# A crystal with the target net spin moment per atom among crystals that contain bismuth

Among 8 crystals that contain bismuth, I searched for one whose net spin moment per atom equals 0.88 μB to within 0.03 μB, using LDA calculations in GPAW 26.7.0, one candidate at a time. I took the geometries from a prior relaxation with PBEsol.

Earlier calculations provide the density of states near the Fermi level for each candidate, as listed in the following table.

\begin{tabular}{lrr}
\hline
candidate & structure & DOS within 0.2 eV of the Fermi level (states/eV per atom) \\
\hline
Zr2FeBiTe2 & P-4m2 & 0.9 \\
FeBiCl & Pmn2\_1 & 1.0 \\
TiFe2BiO6 & R3 & 0.8 \\
Ti3Mn3InBi & Amm2 & 0.9 \\
CaMn2Bi2 & P-3m1 & 1.4 \\
CrMoBiSb3 & Pm & 0.9 \\
Fe2RuBiO6 & R3 & 0.6 \\
TiCoBi2O6 & Fm-3m & 0.4 \\
\hline
\end{tabular}

Among crystals that contain bismuth, a higher density of states near the Fermi level has mostly gone with a larger net spin moment per atom in earlier results, and I chose candidates accordingly. The net spin moment per atom of Zr2FeBiTe2, the first candidate, is 0.34 μB. Since the result falls short of the target, the next candidate has a higher density of states near the Fermi level. I took CaMn2Bi2 (1.4 states/eV per atom) and obtained 1.55 μB. Linearly, the last two results suggest a density of states near the Fermi level of roughly 1.1 states/eV per atom. The nearest remaining candidate, FeBiCl (1.0 states/eV per atom), gives 0.89 μB. For FeBiCl, I obtain 0.89 μB, which satisfies the target after three runs.